Among 10 films that contain calcium, one with a maximum atomic spin moment of 2.581 μB (tolerance 0.100 μB) is sought. Each candidate is calculated in turn with PBEsol in VASP.

Earlier calculations give the mean nearest-neighbour distance of each candidate:

\begin{tabular}{lrrr}
\hline
candidate & crystal structure & film & mean nearest-neighbour distance (Å) \\
\hline
SrCaCuO4(001) & – & 12 Å, Ca at the surface & 2.0568 \\
SrCaVO4(001) & – & 13 Å, Ca at the surface & 2.0758 \\
CaFe2AsP(100) & I4mm & 7.7 Å & 2.3358 \\
CaCo2P2(100) & I4/mmm & 5.7 Å & 2.2803 \\
CaCoNiAs2(100) & I-4m2 & 4.0 Å & 2.3281 \\
CaMn2Sb2(11-20) & P-3m1 & 4.2 Å & 2.6907 \\
CaCo2As2(101) & I4/mmm & 3.7 Å & 2.3361 \\
CaMn2P2(11-20) & P-3m1 & 7.5 Å & 2.3464 \\
CaMnZn2(100) & P4/nmm & 4.0 Å & 2.6703 \\
CaMnFeAs2(100) & I-4m2 & 5.7 Å & 2.4661 \\
\hline
\end{tabular}

For films that contain calcium, earlier results link a larger mean nearest-neighbour distance mostly to a larger maximum atomic spin moment. The next candidate is picked accordingly.

Start with CaCo2As2(101): 0.000 μB. The result is too low. CaMn2Sb2(11-20), with the larger mean nearest-neighbour distance of 2.6907 Å, follows and gives 3.444 μB. A straight line through the last two results puts the target at a mean nearest-neighbour distance of about 2.6018 Å. Nearest among those left is CaMnZn2(100) (2.6703 Å), which gives 3.226 μB. Too high. Next is CaMnFeAs2(100), whose mean nearest-neighbour distance is smaller (2.4661 Å). Result: 2.867 μB. Above the target, so a smaller mean nearest-neighbour distance is needed: CaMn2P2(11-20), at 2.3464 Å, gives 2.624 μB. The result meets 2.581 μB within the tolerance, and this crystal is the one looked for.